Which of the crystals of space group Cm has the wanted density?

In this exercise we search among 13 crystals of space group Cm for one whose density is 6.4 g/cm³ within 0.3 g/cm³. Each candidate is calculated in turn with MACE-MPA-0 in MACE. Before any calculation, the mean atomic mass of all candidates is known. It is listed below.

| candidate | mean atomic mass (u) |
|---|---|
| Ir4SiGe3 | 126.86 |
| MnZnTe2 | 93.88 |
| CrW3O12 | 49.72 |
| Ta3V3B8 | 55.87 |
| Hf2Si2SO7 | 46.43 |
| ZrSi5SnC5 | 34.20 |
| Ge4SN4O | 39.46 |
| Ba3Ti2SnO9 | 51.36 |
| Y2Sc3Al3N8 | 31.61 |
| Al3In2P4N | 44.85 |
| Zr4Si5Ge3 | 60.27 |
| Zr3W3C5 | 80.48 |
| Ge2BiSbSe5 | 96.76 |

Earlier results give a useful hint here. For crystals of space group Cm, a higher mean atomic mass mostly goes together with a higher density, so we can use the mean atomic mass of each candidate to guide the choice.

For Ta3V3B8, our first candidate, the result is 9.7 g/cm³. We are above the target and therefore move to a lower mean atomic mass. For Y2Sc3Al3N8, at 31.61 u, we find 4.5 g/cm³. A straight line through the last two results puts the target at a mean atomic mass of about 40.47 u. Of the candidates left, Ge4SN4O comes nearest with 39.46 u, and it gives 4.4 g/cm³. The step to Ge4SN4O went against the rule of thumb and away from the target. The mean atomic mass alone does not settle the matter, so we go on. Since the result is too low, we choose Ba3Ti2SnO9, whose mean atomic mass of 51.36 u is higher. The calculation gives 6.3 g/cm³. This crystal is therefore the one we were looking for.